### Control of the volume per atom of AgBiO2 (R-3m) by the biaxial strain in the (0001) plane

For AgBiO2 (R-3m), the biaxial strain in the (0001) plane is sought at which the volume per atom comes to 18.174 Å³ within 0.020 Å³. The runs use PET-MAD-S 1.6+D3(BJ) in UPET 0.3.1. Calculations are available only at the following settings: 0, +0.5, +1 and +1.5 %.

Starting at +0.5 %, the value comes out as 18.274 Å³. The value so far is too high. Since stretching a crystal usually gives it more volume, the next run uses 0 %, which gives 18.161 Å³. The result meets the target of 18.174 Å³ within the tolerance, so no further run is needed. The search took two runs. An interpolation between the runs gives about +0.058 % for exactly 18.174 Å³.